For HgCdTe2 (P3m1), the question is which strain along [11-20] under uniaxial stress brings the mean nearest-neighbour distance to 2.798 Å within 0.001 Å. Calculations with PBEsol in GPAW were used to find out. In practice, runs were possible at the following settings and no others: -3, -2, -1 and 0 %.

At 0 %, the first calculation gives 2.809 Å. It is known that stretching a crystal usually moves its atoms apart. As the result up to this point was too high, this pointed towards -2 %, which gave 2.802 Å. A straight line through the last two runs reaches the target at about -3.1 %. The nearest available setting is -3 %, which gives 2.798 Å. This lies close enough to the target of 2.798 Å, and the search was therefore stopped after three runs.